Searching crystals that contain calcium for a wanted bulk modulus

Here is how I searched 13 crystals that contain calcium for a bulk modulus of 41 GPa, within 2 GPa. The runs used PET-OMat-S in UPET, one candidate at a time. Below is what earlier calculations give for the mean nearest-neighbour distance of each candidate.

```
candidate            mean nearest-neighbour distance (Å)
Ca4Si5Ge3 (R3m)                                     2.67
BaCaSb4 (Pm)                                        3.11
CaPbTe2 (R-3m)                                      3.23
CaWO4 (I4_1/a)                                      1.94
CaLaPd4Ge4 (C2/m)                                   2.68
Ca3GeN (Pm-3m)                                      2.61
CaMg2As2 (P-3m1)                                    2.75
CaGa2 (cubic Laves)                                 2.99
Ca2MgCdO4 (P3m1)                                    2.18
CaMgB8 (Pmn2_1)                                     1.87
CaMgAsCl (Pmm2)                                     2.65
Sr2Ca2LiGaAs4 (Cm)                                  2.74
BaCaMg4P4 (P2/m)                                    2.70
```

Earlier results for crystals that contain calcium show that those with a larger mean nearest-neighbour distance mostly have a lower bulk modulus. I used that to pick the next candidate.

1. First up was BaCaMg4P4. The result was 53 GPa.
2. That is too high, so I picked a crystal with a larger mean nearest-neighbour distance: CaMg2As2, at 2.75 Å. It gave 49 GPa.
3. Too high. Next was CaGa2, with a larger mean nearest-neighbour distance of 2.99 Å. The result was 42 GPa.

This one fits, so I stopped here.